A volume per atom of 13.80 Å³, within 0.01 Å³, is targeted for KLaSn2O6 (P4/mmm) by varying the biaxial strain in the (110) plane. All runs were made in UPET with PET-OMat-S+D3(BJ). The available settings are limited to 0, +0.5, +1 and +1.5 %.

At 0 %, a value of 13.63 Å³ is obtained. The value so far is too low. Since stretching a crystal usually gives it more volume, the next run uses +0.5 %, which gives 13.72 Å³. The linear estimate based on the last two points is about +0.94 %. Since +1 % is the nearest setting that can be used, it was run next and yields 13.80 Å³. The result is close enough to the target of 13.80 Å³, and three runs were needed in total.